Which of 12 crystals of space group R-3 has a volume per atom of 19.0 Å³, within 0.6 Å³? The volume per atom is calculated with r2SCAN in the unnamed plane-wave code, one candidate at a time. For every candidate, the mean atomic mass is known in advance, as the table shows.

```json
[
  {"candidate": "CoSnO3", "mean atomic mass (u)": 45},
  {"candidate": "CdGeO3", "mean atomic mass (u)": 47},
  {"candidate": "NbAgS3", "mean atomic mass (u)": 59},
  {"candidate": "La3Au4", "mean atomic mass (u)": 172},
  {"candidate": "La2O3", "mean atomic mass (u)": 65},
  {"candidate": "Na2MgC2O6", "mean atomic mass (u)": 17},
  {"candidate": "SnSb7", "mean atomic mass (u)": 121},
  {"candidate": "Al6Cu", "mean atomic mass (u)": 32},
  {"candidate": "NiAuF6", "mean atomic mass (u)": 46},
  {"candidate": "AlGaSe3", "mean atomic mass (u)": 67},
  {"candidate": "PdSnH6", "mean atomic mass (u)": 29},
  {"candidate": "Ca2LaRuO6", "mean atomic mass (u)": 42}
]
```

Among crystals of space group R-3, a higher mean atomic mass has mostly gone with a larger volume per atom in earlier results. That is used here to pick candidates.

The first candidate is AlGaSe3, with a volume per atom of 21.1 Å³.

The result is above the target. Moving to a lower mean atomic mass, we try CdGeO3 (47 u), which gives 11.3 Å³.

The last two results, taken on a straight line, suggest a mean atomic mass of roughly 63 u. Nearest to that among the rest is La2O3 (65 u), giving 18.9 Å³.

This crystal meets the target, so the search is done.